The search for a given work function among films with (11-20) faces that contain lithium

The question considered here is which of 10 films with (11-20) faces that contain lithium reaches a work function of 3.099 eV to within 0.090 eV. Calculations in VASP 6.6.1 with PBEsol address it, candidate by candidate. Previous calculations have established the mean nearest-neighbour distance of each candidate. The table below presents these values.

\begin{tabular}{lrrr}
\hline
candidate & crystal structure & film & mean nearest-neighbour distance (Å) \\
\hline
Li5Cd2Pd7(11-20) & – & 10 Å, Cd at the surface & 2.587 \\
LiMg7(11-20) & P-6m2 & 6.3 Å & 3.058 \\
LiOsO3(11-20) & R3c & 7.6 Å & 1.870 \\
LiNiSO(11-20) & R3m & 4.6 Å & 1.931 \\
LiCdO2(11-20) & R-3m & 9.6 Å & 2.062 \\
LiCoO2(11-20) & R-3m & 7.0 Å & 1.896 \\
LiCrPBr(11-20) & P3m1 & 3.5 Å & 2.387 \\
Li3Ag2(11-20) & – & 8 Å, Ag at the surface & 2.620 \\
Li2Pt(11-20) & P6/mmm & 6.3 Å & 2.419 \\
RbLi4La(11-20) & P6/mmm & 7.8 Å & 3.184 \\
\hline
\end{tabular}

The choice of candidates draws on earlier results for films with (11-20) faces that contain lithium, which indicate that a larger mean nearest-neighbour distance mostly goes together with a smaller work function.

The first candidate is Li3Ag2(11-20), with a work function of 4.095 eV. This value is too high, so a crystal with a larger mean nearest-neighbour distance is considered next: RbLi4La(11-20), whose mean nearest-neighbour distance is 3.184 Å. It gives 2.704 eV. A straight line through the last two results places the target at a mean nearest-neighbour distance of about 3.024 Å. Of the remaining candidates, LiMg7(11-20) comes nearest, with 3.058 Å, and it gives 3.346 eV. The guiding rule, applied to the results gathered so far, confines the mean nearest-neighbour distance of the wanted crystal to the range from 3.058 Å to 3.184 Å. No candidate that remains untried lies in that range, and the search accordingly concludes after three runs. Of the crystals examined, LiMg7(11-20) came closest, with 3.346 eV.